Using WC in SIESTA 5.4.2, runs at several settings of pressure are made until the lattice parameter c of In4SiO8 (C2/m) lies within 0.04 Å of 9.29 Å. The setting must be one of 0, 4, 8, 12 and 16 GPa, as no other runs are possible.

At 0 GPa, the first run gives 10.07 Å. So far the result is too high, and pressure usually shortens the lattice parameters. This points to 4 GPa as the next setting. It gives 9.93 Å. Right direction, too short a step: 12 GPa is tried next and gives 9.31 Å. Since this lies within the tolerance of the target value, no further runs are needed.